# Locating the share of As replaced by P at which CaCdAsCl (P-6m2) attains a target mean nearest-neighbour distance

The target is a mean nearest-neighbour distance of 2.6656 Å ± 0.0010 Å for CaCdAsCl (P-6m2). The share of As replaced by P is varied and each setting is evaluated with PBE+D4 in CP2K. Calculations are available only at the following settings: 0, 25, 50, 75 and 100 %.

At 25 %, the initial calculation yields 2.6772 Å.
Too high. To determine the trend, a second run is made at 0 %, yielding 2.7067 Å.
The result moved further from the target, so the setting is reversed to 50 %, yielding 2.6658 Å.
As this is within tolerance of the target value, no further runs are needed.

The following table gives each run described above, in the order in which it was made.

```
share replaced (%),mean nearest-neighbour distance (Å)
25,2.6772
0,2.7067
50,2.6658
```